Selection from crystals of space group P1 that contain sulfur by formation energy

Among 15 crystals of space group P1 that contain sulfur, one with a formation energy of -0.7584 eV/atom, within 0.0700 eV/atom, was sought. Each candidate was calculated in turn with PBEsol in VASP. The table below lists the volume per atom of each candidate, taken from earlier calculations.

| candidate | volume per atom (Å³) |
|---|---|
| ZnGa2S4 | 20.30 |
| Li4H4SeSO10 | 10.70 |
| Zn2Ag4Si2S5O3 | 17.35 |
| ZnCu2SnSe3S | 21.85 |
| K3NaH4S4 | 27.97 |
| Li3AlGa2SO5 | 9.80 |
| BPSO3 | 12.84 |
| Ge3SnSe2S6 | 25.37 |
| In4Cu4TeSe3S4 | 22.96 |
| AlAgTeS | 24.92 |
| Hf2Sn2SeS7 | 20.21 |
| La8Se3S5O4 | 22.66 |
| AlGa3Te2Se2S2 | 26.53 |
| GeSn3Se3S5 | 23.38 |
| Ge6TeSe2S3 | 21.68 |

Among crystals of space group P1 that contain sulfur, earlier results had shown that the formation energy was mostly higher where the volume per atom was larger. The candidates were picked with this in mind.

The first candidate was AlAgTeS, with a formation energy of -0.4859 eV/atom. This was too high, so a crystal with a smaller volume per atom came next: In4Cu4TeSe3S4, whose volume per atom was 22.96 Å³. It gave -0.3920 eV/atom. Against the rule of thumb, In4Cu4TeSe3S4 took the result further from the target. The volume per atom was clearly not the only factor, and the search continued. Being too high, the result pointed to a smaller volume per atom. Hf2Sn2SeS7 (20.21 Å³) was calculated next and gave -0.8719 eV/atom. From the last two results, a linear estimate placed the target near a volume per atom of 20.86 Å³. The candidate closest to this, ZnGa2S4 with 20.30 Å³, gave -0.7365 eV/atom. This crystal met the target within the tolerance, so the search ended here.